Among 9 films with (010) faces, we searched for one with an ionisation energy of 8.1 eV to within 0.1 eV. Each candidate was calculated in turn with PBEsol as implemented in VASP.

For each candidate, the band gap has been calculated previously. The values are collected below.

```
candidate         crystal structure    film  band gap (eV)
NaMoO3F(010)                 P2_1/m   3.7 Å          3.829
Cs2BrClO6(010)                   Cm   6.4 Å          4.421
TaInO4(010)                    P2/c  11.6 Å          3.084
AlGaIn3P5(010)                   Cm   6.0 Å          0.532
AlIn2N3(010)                   Imm2   5.1 Å          0.242
Sc2GeTe2Se2(010)               Imm2   8.6 Å          0.536
SiGeO4(010)                  Pmn2_1   8.7 Å          3.202
Mg2Be4P3N(010)                   Cm   5.3 Å          0.703
HfTiO4(010)                      Pc  10.5 Å          3.157
```

For films with (010) faces, earlier results indicate that the ionisation energy is mostly higher where the band gap is larger. The choice of candidates follows this trend.

1. The first candidate was AlIn2N3(010), with an ionisation energy of 4.7 eV.
2. Since the value was below the target, we chose a crystal with a larger band gap. The choice was NaMoO3F(010), at 3.829 eV, which gave 8.1 eV.

It is therefore the crystal that was looked for. The search required two runs.